### Tuning the mean nearest-neighbour distance of Ba3ZrTi2O9 (P4/mmm) by shear strain between [100] and [001]

This section searches for the shear strain between [100] and [001] that brings the mean nearest-neighbour distance of Ba3ZrTi2O9 (P4/mmm) to 2.1677 Å, within 0.0006 Å. All runs use rigid-ion Morse in LAMMPS. We can only run the calculations at 0, +1.5, +3 and +4.5 %.

The first run, at +3 %, gives 2.1641 Å.

The result falls short of the target. To find the direction, we need a second run, and at 0 % it gives 2.1723 Å.

A linear estimate from the last two points puts the target at about +1.7 %. The closest setting available is +1.5 %, and it yields 2.1681 Å.

This lies within the tolerance of the target, so the search ends after three runs.